### Films with (110) faces that contain antimony: locating a crystal by its electron affinity

Which of these 8 films with (110) faces that contain antimony reaches an electron affinity of 4.264 eV, to within 0.020 eV? Candidates were calculated one by one, LDA in GPAW. Geometries come from an earlier relaxation with PBEsol. The table lists the band gap for each candidate, from previous calculations.

<table>
<tr><th>candidate</th><th>crystal structure</th><th>film</th><th>band gap (eV)</th></tr>
<tr><td>GaSb(110)</td><td>–</td><td>9 Å, Sb at the surface</td><td>0.47</td></tr>
<tr><td>In5Sb2As3(110)</td><td>–</td><td>11 Å, Sb at the surface</td><td>0.31</td></tr>
<tr><td>Be5Sn5Sb4P6(110)</td><td>–</td><td>10 Å, Sb at the surface</td><td>0.45</td></tr>
<tr><td>AlSb(110)</td><td>zinc blende</td><td>4.4 Å</td><td>1.36</td></tr>
<tr><td>Ga2BiSb(110)</td><td>–</td><td>9 Å, Sb at the surface</td><td>0.24</td></tr>
<tr><td>Ga2SbP(110)</td><td>–</td><td>9 Å, P at the surface</td><td>0.32</td></tr>
<tr><td>Ga2SbAs(110)</td><td>–</td><td>9 Å, As at the surface</td><td>0.54</td></tr>
<tr><td>Na2Mg2SbAs(110)</td><td>Pmma</td><td>4.5 Å</td><td>0.97</td></tr>
</table>

For films with (110) faces that contain antimony, previous results show a trend: larger band gap, mostly smaller electron affinity. The choice of candidates follows it.

Starting with In5Sb2As3(110), the electron affinity comes out as 4.368 eV.

Since the value is too high, a larger band gap is needed. Ga2SbP(110), with 0.32 eV, gives 4.754 eV.

Ga2SbP(110) breaks the expected trend, which shows that band gap does not account for everything. Since the value is too high, a larger band gap is needed. GaSb(110), with 0.47 eV, gives 4.270 eV.

That is close enough to 4.264 eV to be within the tolerance, so this crystal is the one sought.